# Screening crystals that contain silicon for a target density

Among 12 crystals that contain silicon, we look for a density of 5.1 g/cm³, allowing 0.1 g/cm³. Candidates are calculated one after another with GFN1-xTB in tblite.

The candidates and their known mean atomic mass are as follows.

| candidate | structure | mean atomic mass (u) |
|---|---|---|
| Si9Sn2C | P3 | 42 |
| Si3Ge2 | R-3m | 46 |
| SiGeSn6 | P-4m2 | 102 |
| Si4GeSn | C222 | 51 |
| Si7Ge | Cmm2 | 34 |
| Si2Ge5Sn | P-42m | 67 |
| SiGe5Sn2 | I-42m | 79 |
| Si3Ge3Sn2 | Pm | 67 |
| Si7Sn9 | P3m1 | 79 |
| Si5Sn | P-3m1 | 43 |
| Si8GeSn2C | Cm | 46 |
| Si3GeSnC3 | Cm | 39 |

For crystals that contain silicon, earlier results suggest that the density is mostly higher where the mean atomic mass is higher, and the search follows this trend.

We start with Si2Ge5Sn, which gives 4.6 g/cm³.

Since the value falls short, we try SiGe5Sn2, whose mean atomic mass is higher at 79 u. It gives 5.1 g/cm³.

That matches the target of 5.1 g/cm³, so this is the crystal sought.